This section identifies which of 14 crystals that contain lithium has a density of 3.79 g/cm³, within 0.10 g/cm³. The density is calculated for one candidate at a time with HSE06 in VASP 6.6.1. For each candidate, the mean atomic mass is available in advance:

\begin{tabular}{lrr}
\hline
candidate & structure & mean atomic mass (u) \\
\hline
KLiHgTe2 & I-4m2 & 100.37 \\
LiTaO3 & R3c & 47.18 \\
Li2LaAlO4 & C2/m & 30.47 \\
Li2AlGaSe4 & I-4 & 53.31 \\
Li6Br3N & P-3m1 & 29.54 \\
LiMgSb & half-Heusler & 51.00 \\
Li4BrN & R-3m & 20.28 \\
BaLi2O2 & I4\_1/amd & 36.64 \\
Li3VO4 & I-42m & 16.97 \\
Li2AgPSe4 & I-42m & 58.58 \\
Li2SnTe3 & Imm2 & 85.90 \\
Li2HfF6 & P-31m & 34.04 \\
Li6PIO5 & F-43m & 21.50 \\
RbLiS & P4/nmm & 41.49 \\
\hline
\end{tabular}

Among crystals that contain lithium, a higher mean atomic mass has in earlier results mostly gone together with a higher density, and the selection follows this relation.

1. KLiHgTe2 is taken first and gives 5.30 g/cm³.
2. As the result exceeds the target, the next candidate has a lower mean atomic mass. This is Li2SnTe3, at 85.90 u, which gives 4.40 g/cm³.
3. This is too high, so a crystal with a lower mean atomic mass is taken next: Li2AgPSe4, whose mean atomic mass is 58.58 u. It gives 4.17 g/cm³.
4. Since the result is too high, LiMgSb is chosen next for its lower mean atomic mass (51.00 u). Its calculation yields 4.03 g/cm³.
5. The last two results, taken on a straight line, point to a mean atomic mass of about 38.01 u. The closest remaining crystal, BaLi2O2 with 36.64 u, gives 3.87 g/cm³.

This crystal is therefore the one sought, and the search ends.